Using r2SCAN in GPAW, we calculated the minimum direct gap of one candidate at a time, looking among 11 crystals of four elements for a value of 3.61 eV within 0.10 eV. Before the search, we gathered the mean nearest-neighbour distance of each candidate from earlier calculations:

```
candidate           mean nearest-neighbour distance (Å)
ZnGaPS (R3m)                                      2.343
ZrSnSe2S2 (Cm)                                    2.589
CsSnIBr2 (P4/mmm)                                 3.206
SrHfAl2O6 (I-42m)                                 1.981
GaAgHg2S4 (Pmn2_1)                                2.397
Hf2SiGeO8 (Cmm2)                                  1.875
AlGa2SbAs2 (I-4m2)                                2.505
NaLaPb2O6 (I-42m)                                 2.228
BaZr2PbO6 (Amm2)                                  2.161
ZnBeCdTe3 (P3m1)                                  2.577
La2ScTaO7 (Cmmm)                                  2.137
```

For crystals of four elements, earlier results indicated that a larger mean nearest-neighbour distance mostly went with a smaller minimum direct gap. We used this to choose among the candidates.

1. Starting with ZnBeCdTe3, we found a minimum direct gap of 1.70 eV.
2. The last value fell short of the target, so La2ScTaO7, with its smaller mean nearest-neighbour distance of 2.137 Å, was calculated next, giving 3.25 eV.
3. According to a straight line through the two latest points, the target corresponded to a mean nearest-neighbour distance near 2.035 Å. We chose SrHfAl2O6, whose mean nearest-neighbour distance of 1.981 Å came closest, and obtained 3.67 eV.

This crystal met the target within the tolerance, and the search ended after three runs.